The search covers 11 crystals that contain gallium. Sought: a band gap of 0.916 eV within 0.060 eV, calculated with PBEsol+D3(BJ) in Quantum ESPRESSO, one candidate per run. Before these calculations, each structure was relaxed with PBE. The mean atomic mass is already known for each candidate:

```
candidate        structure  mean atomic mass (u)
Ga2SbP                P3m1                  73.0
GaAl3As4             P-43m                  56.3
AlGaPN                P3m1                  35.4
GaP            zinc blende                  50.3
AlGa2As3              Imm2                  65.2
NaLi2Ga3Se3S3         P31m                  48.3
Ga8Sb3As3P2           P3m1                  75.6
LiGaAg2            Heusler                  73.1
AlGa2N3               Imm2                  34.7
GaN            zinc blende                  41.9
AlGaAsN               P3m1                  46.4
```

Among crystals that contain gallium, those with a higher mean atomic mass have mostly had a smaller band gap in earlier results. The choice follows this trend. Run 1: GaP. Result 1.491 eV. The result is too high. The next candidate is AlGa2As3, with a higher mean atomic mass of 65.2 u. It gives 0.613 eV. From a linear estimate the target lies at a mean atomic mass of about 60.1 u. GaAl3As4, with 56.3 u, comes nearest of those left and gives 0.930 eV. That matches the target within tolerance. The search ends with this crystal.